Search among crystals that contain cadmium for a target density

We searched 11 crystals that contain cadmium for one with a density of 5.22 g/cm³ (within 0.10 g/cm³). Candidates were calculated one after another with PBE in Quantum ESPRESSO. For each candidate, the mean atomic mass was known beforehand:

| candidate | mean atomic mass (u) |
|---|---|
| AlInCdO4 (R3m) | 45.46 |
| Mg2Cd3SeS4 (R3m) | 59.31 |
| Zn3Cd2O5 (R3m) | 50.10 |
| Sc2CdO4 (spinel) | 38.05 |
| Na2CdPb (F-43m) | 91.40 |
| ZnCdSeS (P3m1) | 72.21 |
| Li6CdO4 (P4_2/nmc) | 19.82 |
| Sr3CdF8 (Pm-3m) | 43.94 |
| TlCd3 (R-3m) | 135.40 |
| ZnCdSe2 (R3m) | 83.93 |
| Be3CdS4 (P3m1) | 33.46 |

Earlier results for crystals that contain cadmium showed that those with a higher mean atomic mass mostly have a higher density. This guided the choice of candidates. We started with ZnCdSeS, which gave 4.83 g/cm³. This was too low, so a crystal with a higher mean atomic mass came next: ZnCdSe2, whose mean atomic mass is 83.93 u. It gave 5.24 g/cm³. That matched the target of 5.22 g/cm³, and no further crystals were checked.